We search 12 films with (110) faces that contain germanium for a crystal with a work function of 4.10 eV, accepting deviations up to 0.03 eV. Each candidate is calculated separately with PBEsol in the unnamed plane-wave code.

For each candidate, the mean nearest-neighbour distance is already known from previous calculations, as the table shows.

| candidate | crystal structure | film | mean nearest-neighbour distance (Å) |
|---|---|---|---|
| Ti2Ni2GeSn(110) | – | 8 Å, Sn at the surface | 2.40 |
| CoNiRuGe6(110) | Imm2 | 6.6 Å | 2.42 |
| TiNbGe4(110) | F222 | 6.5 Å | 2.52 |
| IrRuSiGe(110) | P4mm | 4.1 Å | 2.52 |
| HfTiSi2Ge2(110) | F222 | 10.7 Å | 2.56 |
| Ge3Se5S(110) | – | 7 Å, S at the surface | 2.38 |
| ThGe2(110) | I4_1/amd | 7.1 Å | 2.71 |
| Ti3Mn3Rh3Ge2Pb(110) | – | 13 Å, Pb at the surface | 2.54 |
| IrGeP(110) | Pmn2_1 | 10.1 Å | 2.32 |
| Ga5Pt6Ge(110) | – | 10 Å, Ge at the surface | 2.52 |
| Mn2IrGe(110) | F-43m | 4.1 Å | 2.54 |
| TiPtGe(110) | half-Heusler | 6.3 Å | 2.51 |

Among films with (110) faces that contain germanium, a larger mean nearest-neighbour distance has in earlier results mostly gone together with a smaller work function. The search uses this to decide which candidate to try. For TiPtGe(110), with which the search opens, the result is 4.36 eV. Because the last result is too high, we move to HfTiSi2Ge2(110), whose mean nearest-neighbour distance of 2.56 Å is larger. The calculation yields 4.10 eV. The crystal therefore matches the target within the tolerance and is the one the search was looking for.